**Matching a required volume per atom within crystals that contain cadmium**

I want to find which of the 14 crystals that contain cadmium reaches a volume per atom of 34.0 Å³, within 0.6 Å³. To answer this I calculate one candidate at a time with r2SCAN in VASP. Known values of the mean atomic mass for all candidates:

```
candidate           mean atomic mass (u)
ZnCd5Se4S2 (R3)                     84.0
BaCd3O4 (Cmmm)                      67.3
ZnCd2Hg2Te5 (R3m)                  132.9
LiCd (Fd-3m)                        59.7
CsCdBr2Cl (P4/mmm)                  88.1
Cd5HgSe6 (P31m)                    103.0
Mg2Zn5CdO8 (Pm)                     38.5
Mg3Cd3Te4S2 (Pm)                    82.1
Cd3Te2S (I-4m2)                    104.1
Mg3CdTe4 (P-43m)                    87.0
In2CdSe4 (P-42m)                    94.0
GaCdAsSe (R3m)                      84.0
BeCdGe2As4 (I-4)                    70.8
ZnCdPbSe3 (P3m1)                   103.7
```

Among crystals that contain cadmium, a higher mean atomic mass has mostly gone with a larger volume per atom in earlier results, so I chose the next candidate on that basis.

First run: Mg3Cd3Te4S2, giving 30.7 Å³. Below the target, so next comes In2CdSe4, whose mean atomic mass is higher at 94.0 u. It gives 29.3 Å³. The result for In2CdSe4 moved away from the target, against the rule of thumb, so mean atomic mass is not the only factor. I continue the search. Since the result is below the target, I picked a crystal with a higher mean atomic mass: Cd3Te2S, at 104.1 u. It gives 31.7 Å³. That is too low, so the next candidate should have a higher mean atomic mass. I chose ZnCd2Hg2Te5, whose mean atomic mass is 132.9 u. It gives 34.0 Å³. That matches the target of 34.0 Å³, and the search ends after four runs.